Goal: find the biaxial strain in the (0001) plane at which the mean nearest-neighbour distance of Al6GaSbAs6 (R3m) reaches 2.461 Å, within 0.001 Å. We run PET-OMat-S+D3(BJ) calculations in UPET. The setup allows runs at -1.5, -1, -0.5 and 0 % and at no other settings.

We begin with 0 %, which yields 2.466 Å.

We know that stretching a crystal usually moves its atoms apart. With the value too high, the next setting is −1 %, and it returns 2.461 Å.

That is within the tolerance. The search takes two runs in total.